**Finding the biaxial strain in the (001) plane that gives AlIn2BN4 (I-4) the wanted mean nearest-neighbour distance**

The goal is to find the biaxial strain in the (001) plane at which the mean nearest-neighbour distance for AlIn2BN4 (I-4) comes to 1.7730 Å, within 0.0009 Å. I ran PBEsol calculations in VASP at several settings. Runs are limited to -2, -1, 0, +1 and +2 %, and no other settings are available.

I started at 0 % and got 1.7829 Å. As the value is too high and stretching a crystal usually moves its atoms apart, the search shifts to -1 %. That run gave 1.7782 Å. A straight line through the last two runs hits the target at about -2.1 %. The nearest setting available is -2 %, which gives 1.7735 Å. Good enough, as it's inside the tolerance, and the search ends there.

Here are all the runs described above, in the order I ran them:

```
strain (%)  mean nearest-neighbour distance (Å)
0                                        1.7829
-1                                       1.7782
-2                                       1.7735
```